At which strain along [100] under uniaxial stress does the Fermi velocity of TiAlCoPt (Pmmm) reach 2.58 ×10⁵ m/s, within 0.02 ×10⁵ m/s? I answer this with WC calculations in FLEUR MaX-R8.1. Before these calculations, I relaxed the crystal structures with a different method, PBEsol. Runs are available at -2, -1, 0, +1 and +2 % and at no other setting.

Starting at 0 %, I obtain 2.68 ×10⁵ m/s. The value is above the target. With a single run I cannot tell the direction, so I try +1 % next and get 2.79 ×10⁵ m/s.

According to a linear estimate from the last two runs, about −0.9 % should hit the target. The nearest available choice is −1 %. It yields 2.58 ×10⁵ m/s. The result lies within the tolerance, so I am done after three runs.

For reference, I collect every run from the steps above in the following table, in the order in which they were made.

| strain (%) | mean Fermi velocity (×10⁵ m/s) |
|---|---|
| 0 | 2.68 |
| 1 | 2.79 |
| −1 | 2.58 |